The task was to identify, among 10 crystals that contain caesium, a crystal with a band gap of 6.1 eV ± 0.2 eV. I calculated candidates one by one using PBE0@PBE in GPAW 26.7.0. All structures used here had first been relaxed with PBE. Known mean atomic mass of the candidates:

\begin{tabular}{lr}
\hline
candidate & mean atomic mass (u) \\
\hline
CsTlPb2Br6 (Pmn2\_1) & 123.1 \\
CsNaSe (P4/nmm) & 78.3 \\
Cs2Zn2Br3Cl3 (P-6m2) & 74.3 \\
Cs2GeF6 (Fm-3m) & 50.3 \\
Cs4Te5Se (Cm) & 124.9 \\
Cs2NaLaF6 (Fm-3m) & 54.2 \\
Cs2LaAgCl6 (Fm-3m) & 72.5 \\
Cs2IBr (R-3m) & 118.2 \\
CsLiWO4 (F-43m) & 55.4 \\
CsLi6BiO6 (R-3m) & 34.3 \\
\hline
\end{tabular}

Earlier results for crystals that contain caesium link the two properties: a higher mean atomic mass mostly means a smaller band gap. I pick the candidate accordingly. My first calculation was for Cs4Te5Se. It gave 1.7 eV. The result is below the target. Next came Cs2LaAgCl6, with a lower mean atomic mass of 72.5 u, which gave 6.0 eV. This crystal is the one I was looking for.